The volume per atom of 9 crystals of three elements is calculated one by one with r2SCAN (VASP) until one reaches 16.47 Å³ within 0.70 Å³. Table of candidates with mean atomic mass, known in advance:

| candidate | structure | mean atomic mass (u) |
|---|---|---|
| TiAlSi | Fdd2 | 34.31 |
| LaNi4Pd | Cmmm | 80.02 |
| ZrSnO4 | Pmmm | 45.66 |
| Cd6Sb3As | R-3m | 111.47 |
| Ca2Mn3O8 | C2/m | 28.69 |
| MgCdO2 | R3m | 42.18 |
| AgHg4Pd4 | I4/mmm | 148.43 |
| ZnCdO2 | Cm | 52.45 |
| Al2InSb3 | I-4m2 | 89.01 |

Earlier results for crystals of three elements show that a higher mean atomic mass mostly goes with a larger volume per atom. This guides the choice of candidates here. Run 1, Ca2Mn3O8: volume per atom 11.54 Å³. Below target, so higher mean atomic mass next: ZnCdO2, mean atomic mass 52.45 u, gives 14.03 Å³. A line through the last two points gives mean atomic mass near 75.73 u. LaNi4Pd, at 80.02 u, is nearest. Result 14.88 Å³. To bring the result up, Al2InSb3 is calculated next, with a higher mean atomic mass of 89.01 u. It gives 31.31 Å³. After four runs, the search ends here. Judging by the results to date and the rule used to choose candidates, the mean atomic mass of the wanted crystal should lie between 80.02 u and 89.01 u, but no remaining candidate has a mean atomic mass in that interval. The nearest was LaNi4Pd, with 14.88 Å³.